Which of the crystals that contain niobium had the wanted density

Among 13 crystals that contain niobium, one was sought with a density of 6.470 g/cm³, within 0.200 g/cm³. The PET-OMAD-S calculations, run in UPET, took one candidate at a time. For each candidate, the mean atomic mass was known beforehand:

| candidate | mean atomic mass (u) |
|---|---|
| NbP (zinc blende) | 61.94 |
| Zr3NbO8 (P-4m2) | 41.21 |
| Zr2HfNbSi4 (Pmmm) | 70.77 |
| NaNbN2 (R-3m) | 35.98 |
| TaNbP2 (Pm) | 83.95 |
| NbSiN2 (I4_1/amd) | 37.25 |
| BaNbO3 (cubic perovskite) | 55.65 |
| Zr3NbN4 (Cmmm) | 52.83 |
| ZrTaNb4N6 (P3m1) | 60.65 |
| NbAu3Se3S (R3m) | 119.10 |
| HfNbWC3 (P3m1) | 81.88 |
| NbSi3Ge2C2 (Cm) | 43.31 |
| Ti2NbB6 (R-3m) | 28.17 |

Earlier results for crystals that contain niobium showed that those with a higher mean atomic mass mostly had a higher density, and this guided the choice. The first candidate was Zr3NbN4, with a density of 7.664 g/cm³. Since the value was above the target, NbSiN2 was tried next, with a lower mean atomic mass of 37.25 u. The result was 6.493 g/cm³. The match was close enough to 6.470 g/cm³, and the search among the crystals ended with this one.